The task is to find which of 10 crystals that contain zinc has a longitudinal speed of sound of 3.44 km/s, within 0.10 km/s. The longitudinal speed of sound is calculated for one candidate at a time, with PET-OMAD-S in UPET 0.3.1. Earlier calculations give the mean nearest-neighbour distance for every candidate. They are listed below.

```
candidate	mean nearest-neighbour distance (Å)
ZnHgSe2 (P3m1)	2.4964
Zn4TeSe3 (P-43m)	2.4752
Li2Zn2AsP (P-4m2)	2.4852
Zn2Cu4SiGeS8 (C2)	2.2303
ZnCd2Te3 (Pm)	2.7070
Zn4TeSe2S (P3m1)	2.4220
LiZnSb (half-Heusler)	2.7259
ZnTe (rock salt)	2.8302
ZnCd3Hg4Te8 (Cm)	2.7694
Ba3ZnCd2 (P-3m1)	3.5359
```

Within crystals that contain zinc, the longitudinal speed of sound is mostly lower where the mean nearest-neighbour distance is larger. This rule from earlier results directs the search.

The first run is for Ba3ZnCd2. It gives 2.70 km/s. The result is too low. So the search turns to a smaller mean nearest-neighbour distance. The choice is ZnTe, at 2.8302 Å. Its result is 3.49 km/s. This value is close enough to the target. No further crystal is checked.